The goal is a crystal with a minimum direct gap of 0.8 eV, within 0.1 eV. The candidates are 17 crystals that contain phosphorus. We compute them one after another with PBE+D4 in CP2K 2026.2.

Previous calculations provide the mean nearest-neighbour distance for all candidates. The table below collects them.

| candidate | mean nearest-neighbour distance (Å) |
|---|---|
| K2NaGaP2 (Ibam) | 2.79 |
| GaAlP2 (P-4m2) | 2.36 |
| NaCaIn3P4 (P-43m) | 2.66 |
| AlGa2InP4 (P-4m2) | 2.39 |
| CaIn2AsP (P6_3mc) | 2.72 |
| B4PN3 (Imm2) | 1.51 |
| In3AsP2 (Imm2) | 2.57 |
| BP (wurtzite) | 1.94 |
| BP (zinc blende) | 1.95 |
| GaP (zinc blende) | 2.36 |
| In3AsP2 (I-4m2) | 2.58 |
| Al4SbAs2P (Pmm2) | 2.44 |
| Ga4AsP3 (P-43m) | 2.38 |
| B4SbAsP2 (R3m) | 2.00 |
| BiPO4 (P2_1/c) | 1.70 |
| CaCd2P2 (P-3m1) | 2.69 |
| AlGa2As2P (I-4m2) | 2.41 |

Among crystals that contain phosphorus, those with a larger mean nearest-neighbour distance mostly have a smaller minimum direct gap, according to earlier results. The search uses this trend.

The first candidate is NaCaIn3P4. Its minimum direct gap comes out as 0.6 eV.

The result undershoots. A smaller mean nearest-neighbour distance should help, so we take In3AsP2 (I-4m2) (2.58 Å). It returns 0.2 eV.

In3AsP2 (I-4m2) departs from the expected trend. Its result lies further from the target. Other factors besides the mean nearest-neighbour distance must matter. Since the value is below the target, we try GaAlP2, with a smaller mean nearest-neighbour distance of 2.36 Å. This gives 1.6 eV.

A straight line through the last two results puts the target at a mean nearest-neighbour distance of about 2.49 Å. Among the remaining candidates, Al4SbAs2P comes nearest, at 2.44 Å. It gives 0.8 eV.

This crystal is therefore the one sought, and the search ends.